Among 15 crystals that contain cadmium, which one comes to a band gap of 3.2 eV, within 0.1 eV? To find out, PBEsol+D3(BJ) calculations are run in SIESTA, one crystal at a time. We already have the mean atomic mass for all candidates, as listed here.

| candidate | structure | mean atomic mass (u) |
|---|---|---|
| ZnCdCl4 | C2/m | 53.3 |
| MgCd5Te6 | Pm | 112.7 |
| Cd4Te2SeS | Cm | 102.0 |
| CdAu2SnS4 | I-42m | 94.2 |
| CdH2O2 | P-3m1 | 29.3 |
| Cd2TeSe | Pmn2_1 | 107.8 |
| CdCO3 | R-3c | 34.5 |
| SrCdS2O8 | Amm2 | 32.7 |
| CdHg2S3 | Cm | 101.6 |
| ZnCd4Se5 | I-4m2 | 91.0 |
| Mg2ZnCdSe4 | Cm | 67.8 |
| CdF2 | P3_121 | 50.1 |
| ZnCdS2O8 | Amm2 | 30.8 |
| MgCdS2O8 | Amm2 | 27.4 |
| CaCdS2O8 | Amm2 | 28.7 |

To choose among the candidates, we use what earlier results show for crystals that contain cadmium: a higher mean atomic mass mostly comes with a smaller band gap. For CdF2, the first candidate, the result is 2.0 eV. Since the value lies below the target, we take MgCdS2O8, whose mean atomic mass is lower at 27.4 u. Its result is 3.9 eV. The linear estimate from the last two results is a mean atomic mass of about 35.8 u. The closest remaining candidate is CdCO3 (34.5 u). It gives 2.9 eV. A linear estimate through the last two points gives a mean atomic mass of about 32.4 u. The remaining crystal closest to that is SrCdS2O8, at 32.7 u. It comes out at 3.0 eV. Below the target. Next is CaCdS2O8, with a mean atomic mass of 28.7 u, which is lower. The calculation gives 3.5 eV. That is above the target, so the next candidate has a higher mean atomic mass: ZnCdS2O8, at 30.8 u. It gives 3.2 eV. This crystal is the one that was looked for, so the search stops here.